For 10 crystals of space group P4/mmm that contain bismuth, the bulk modulus is computed one by one with PET-OMAD-S using UPET 0.3.1, until a value of 45.95 GPa within 2.00 GPa is found. The table below lists the candidates together with their formation energy, as obtained in earlier calculations.

| candidate | formation energy (eV/atom) |
|---|---|
| Ba4BiSb | -0.826 |
| AlGaBi2 | 0.155 |
| CaSnBi2 | -0.453 |
| La2GaBiBr3 | -1.064 |
| Ba2CaBiN | -0.858 |
| BiSe3 | 0.146 |
| NaBi | -0.316 |
| GaAuBi2 | 0.077 |
| BaCa2BiN | -0.935 |
| In2Pt8Bi | -0.264 |

The choice is guided by earlier results for crystals of space group P4/mmm that contain bismuth, in which the bulk modulus is mostly higher where the formation energy is higher. Starting with AlGaBi2, the result is 49.11 GPa. Since the result is too high, a lower formation energy is required. The candidate GaAuBi2 (0.077 eV/atom) gives 71.24 GPa. For GaAuBi2, the rule of thumb fails, as the result departs from the target. Other factors besides the formation energy must play a part, and the search proceeds. As the value lies above the target, In2Pt8Bi is selected, having a lower formation energy of -0.264 eV/atom. It gives 178.56 GPa. The result for In2Pt8Bi moved away from the target, contrary to the rule of thumb, so the formation energy is evidently not the only factor. The search is continued. As the value lies above the target, La2GaBiBr3 is selected, having a lower formation energy of -1.064 eV/atom. It gives 43.14 GPa. A straight line through the last two results puts the target at a formation energy of about -1.047 eV/atom. Of the candidates left, BaCa2BiN comes nearest, at -0.935 eV/atom. It gives 46.21 GPa. The search is ended here, since this crystal is the one sought. It was found after five runs.